At which share of In replaced by Ga does the lattice parameter a of InBPN (P3m1) reach 3.318 Å, within 0.008 Å? Calculations with PBE in the unnamed code answer this. Calculations can be done for 0, 33.3, 66.7 and 100 % and for no other setting.

First run: at 66.7 %, the value is 3.265 Å.

The value is below the target. The direction is not yet known, so a second run follows at 100 %. It gives 3.209 Å.

A linear estimate from the last two runs points to about 35 %. We run at 33.3 %, the closest setting available. The result is 3.321 Å.

This falls within the tolerance of the target value, 3.318 Å. The search ends after three runs.